**Finding a crystal with a chosen effective hole mass among sheets that contain tin**

We calculate the effective hole mass of 9 sheets that contain tin one by one with LDA in SIESTA 5.4.2 until one reaches 0.6 mₑ within 0.1 mₑ. For each candidate, the minimum direct gap is already known from earlier calculations:

| candidate | form | minimum direct gap (eV) |
|---|---|---|
| HfSnO3 | single layer | 3.8 |
| GeSnBi4Te8 | 2 layers | 0.5 |
| TiSn2S6 | single layer | 0.9 |
| ZrSn2S6 | 2 layers | 1.1 |
| PtSnSe2S2 | 2 layers | 1.0 |
| GeSn2Se3S3 | single layer | 0.5 |
| InSnBiTe4 | single layer | 0.6 |
| Sn3PbO4 | single layer | 2.7 |
| SnS2 | single layer | 1.7 |

Among sheets that contain tin, a larger minimum direct gap mostly goes with a larger effective hole mass, according to earlier results. The search uses this to pick the next candidate.

1. For the first candidate, InSnBiTe4, the calculation yields 0.2 mₑ.
2. This is too low, so we turn to a crystal with a larger minimum direct gap: PtSnSe2S2, with 1.0 eV, which gives 0.6 mₑ.

This crystal meets the target of 0.6 mₑ, and the search stops.